**Determination of the biaxial strain in the (001) plane that yields a prescribed minimum direct gap in PbZrO3 (Amm2)**

At which biaxial strain in the (001) plane does the minimum direct gap of PbZrO3 (Amm2) come to 2.88 eV, within 0.01 eV? This is determined below with PBE in Quantum ESPRESSO. The settings considered here are restricted to -1, 0, +1 and +2 %.

The search is begun at 0 %, where 2.94 eV is found. The value is too high. To determine which way the setting should be changed, a further run is performed at +1 %, which gives 2.91 eV.

From a straight line through the two most recent results, the target is expected at about +2.0 %. The run is made at +2 %, the nearest available setting, and gives 2.88 eV. The target is thus reached within the tolerance, and the search was completed after three runs.